**Targeting a given effective electron mass within crystals of three elements**

Calculations with PBEsol in CP2K were performed for one candidate at a time, to identify which of 8 crystals of three elements has an effective electron mass of 1.0 mₑ within 0.1 mₑ.

The band gap of each candidate, taken from earlier calculations, is listed below.

| candidate | structure | band gap (eV) |
|---|---|---|
| Tl3AsS3 | R3m | 0.64 |
| Hf2GeN4 | P2_1/m | 1.46 |
| HfTi2O6 | C222 | 3.70 |
| SnSiO4 | Pmma | 1.98 |
| TiGe3O8 | C2/m | 1.61 |
| LiClO4 | P4_2/nmc | 4.86 |
| Sn2SO5 | C2/m | 2.34 |
| AuSbO2 | P3m1 | 1.13 |

For crystals of three elements, earlier results indicate that the effective electron mass tends to be larger when the band gap is larger. This was used to select the next candidate. The calculation for Hf2GeN4, taken first, yields 0.4 mₑ. To raise the result, a candidate with a larger band gap was selected: HfTi2O6, with 3.70 eV. It gives 1.2 mₑ. Since the value exceeds the target, Sn2SO5 was taken next because of its smaller band gap of 2.34 eV. The result is 0.6 mₑ. The search ended without a match. From the results obtained and the selection rule, the target crystal is expected to have a band gap between 2.34 eV and 3.70 eV, but none of the untried candidates falls in this interval. The closest value was obtained for HfTi2O6, at 1.2 mₑ.